## Finding the pressure at which Y2Al2SiGe (Amm2) reaches a target mean nearest-neighbour distance

For Y2Al2SiGe (Amm2), which pressure brings the mean nearest-neighbour distance to 2.62 Å, within 0.01 Å? We calculate it with PBEsol, using GPAW 26.7.0. The settings we can actually compute are 0, 4, 8 and 16 GPa, and no others.

At 0 GPa the result is 2.74 Å.
So far the result is too high. The physics helps here: pressure usually brings the atoms closer together. Following that, we run 8 GPa and obtain 2.67 Å.
From the last two runs, a straight line gives about 13.7 GPa. Closest available is 16 GPa, which gives 2.62 Å.
That lands within the tolerance around the target 2.62 Å, and we stop.